# Matching a desired ionisation energy within films with (110) faces

Among 11 films with (110) faces, the one with an ionisation energy of 4.276 eV, within 0.100 eV, was sought. The ionisation energy was calculated for one candidate at a time with PBE in SIESTA. The band gap of each candidate, as known from earlier calculations, is listed in the following table.

| candidate | crystal structure | film | band gap (eV) |
|---|---|---|---|
| NaBr(110) | rock salt | 4.3 Å | 4.2 |
| SiO2(110) | – | 12 Å, O at the surface | 3.8 |
| Mg3Zn2O5(110) | I4/mmm | 8.6 Å | 2.3 |
| LiH(110) | rock salt | 5.6 Å | 3.4 |
| CaS(110) | rock salt | 10.0 Å | 1.9 |
| BN(110) | zinc blende | 5.1 Å | 2.5 |
| Al2Ga2PN3(110) | Fmm2 | 7.2 Å | 0.5 |
| BaTe(110) | rock salt | 9.8 Å | 2.2 |
| Cd7Te2S5(110) | – | 15 Å, Te at the surface | 0.9 |
| BeSiN2(110) | I-42d | 10.1 Å | 2.3 |
| GeSn(110) | zinc blende | 8.8 Å, H-capped | 0.6 |

Among films with (110) faces, a larger band gap has been found in earlier results to go mostly with a higher ionisation energy, and the choice of candidates was guided accordingly.

1. A value of 4.988 eV was obtained for the first candidate, Cd7Te2S5(110).
2. This result is too high, so a candidate with a smaller band gap was taken next: Al2Ga2PN3(110), with a band gap of 0.5 eV. It gave 4.235 eV.

This crystal is thus the one that was looked for, and no further candidates were calculated.